Aim: find the biaxial strain in the (010) plane at which the density of Be3HgSe2S2 (Pmm2) reaches 5.15 g/cm³, within 0.01 g/cm³. Calculations with r2SCAN in VASP answer this. Runs are possible only at -2, -1, 0, +1 and +2 %.

Start at +2 %. The run gives 4.95 g/cm³. The value is too low. We know that stretching a crystal usually lowers its density. So we move to 0 %. The result is 5.09 g/cm³. A straight line through the last two runs reaches the target at about -0.9 %. The nearest available setting is -1 %. It gives 5.15 g/cm³. This is close enough. The search stops.

The table lists all runs in the order in which they were made.

\begin{tabular}{lr}
\hline
strain (\%) & density (g/cm³) \\
\hline
2 & 4.95 \\
0 & 5.09 \\
-1 & 5.15 \\
\hline
\end{tabular}